Target: a change in volume per atom of -4.1 % for Si3Ge (Pmm2), within 0.1 %. The setting varied is pressure, and each run uses PBEsol in GPAW. Runs can be performed only at 1, 2, 3 and 4 GPa.

Starting at 1 GPa gives -1.1 %. The search began at one end of the range, where the value came out too high. Moving to the only side left, 2 GPa gives -2.1 %. A linear estimate from the last two runs puts the target near 4.0 GPa. The closest setting available, 4 GPa, gives -4.1 %. The result is close enough to the target, and no further runs are needed.